# Searching films with (001) faces for a wanted minimum direct gap

Here is how I searched 13 films with (001) faces for a minimum direct gap of 0.9 eV, within 0.2 eV. The runs used r2SCAN in the unnamed plane-wave code, one candidate at a time. These are the mean nearest-neighbour distances from earlier calculations, one per candidate.

| candidate | crystal structure | film | mean nearest-neighbour distance (Å) |
|---|---|---|---|
| CO2(001) | P4_12_12 | 4.2 Å | 1.2861 |
| Sr10N5Cl2F3(001) | – | 13 Å, Cl at the surface | 2.5722 |
| Al2O3(001) | C2/m | 16.5 Å | 1.7669 |
| ZnSb(001) | Pbca | 12.1 Å | 2.5989 |
| LiAgCl2(001) | – | 11 Å, Li at the surface | 2.5593 |
| GeO2(001) | P4_12_12 | 7.2 Å | 1.7051 |
| Li2TiF6(001) | P4_2/mnm | 9.1 Å | 1.8802 |
| LaBiO4(001) | C2/c | 6.2 Å | 2.1334 |
| Pb2TeSe(001) | C2/m | 21.8 Å | 3.0499 |
| GaBiO3(001) | Pcca | 14.9 Å | 1.8987 |
| BaO2(001) | I4/mmm | 13.7 Å | 1.8782 |
| Ag2SO3(001) | P2_1/c | 4.7 Å | 1.7396 |
| LiNbO3(001) | C2/c | 9.8 Å | 1.8567 |

The choice follows a trend seen for films with (001) faces: where the mean nearest-neighbour distance is larger, the minimum direct gap is mostly smaller.

The first candidate was Li2TiF6(001). Its minimum direct gap came out at 5.2 eV. That is too high, so I picked a crystal with a larger mean nearest-neighbour distance: Pb2TeSe(001), at 3.0499 Å. It gave 0.8 eV. This one fits, so I stopped here.